Calculations with PET-OMat-S in UPET are used to find the biaxial strain in the (010) plane at which the mean nearest-neighbour distance of Ta3Nb2C5 (C2/m) equals 2.2438 Å to within 0.0020 Å. Calculations are restricted to the settings -2.4, -1.2, 0, +1.2 and +2.4 %.

The initial calculation is made at −1.2 % and returns 2.2097 Å.

The result so far is too low, and stretching a crystal usually moves its atoms apart. On that basis the search continues with 0 %, which returns 2.2282 Å.

By a linear estimate the target lies at about +1.0 %. The nearest setting, +1.2 %, is run next and gives 2.2382 Å.

Fitting a straight line to the last two results puts the target near +1.9 %. A run at +2.4 %, the nearest available setting, yields 2.2438 Å.

This is within tolerance of the target, and the search ends.